Which of 13 crystals that contain caesium has a volume per atom of 42.379 Å³, within 1.000 Å³? I calculate the volume per atom with PBEsol in VASP, one candidate at a time.

The table gives the known mean atomic mass of each candidate.

```
candidate	mean atomic mass (u)
CsGaRe2O6 (P4/mmm)	67
Cs2AlTlCl6 (P4/mmm)	71
Cs2ScAgCl6 (Fm-3m)	63
Cs2SiF6 (Fm-3m)	45
CsZr2As2 (I4/mmm)	93
Cs3Ca2Cl7 (I4/mmm)	61
Cs3RbO2 (Pn-3m)	86
CsLaTe2 (R-3m)	132
CsMgAgSe2 (P-4m2)	85
CsRbNaScF6 (F-43m)	40
CsZrCuN2 (P-4m2)	63
Cs5Sr2Sb3 (I4/mmm)	121
CsZnP (P-6m2)	76
```

For crystals that contain caesium, a higher mean atomic mass has mostly gone with a larger volume per atom in earlier results, and this guided my choice. My first calculation is for CsGaRe2O6 and gives 13.328 Å³. That is too low, so I take a crystal with a higher mean atomic mass next: CsLaTe2, with 132 u. It gives 41.728 Å³. CsLaTe2 meets the target with 41.728 Å³, after two runs.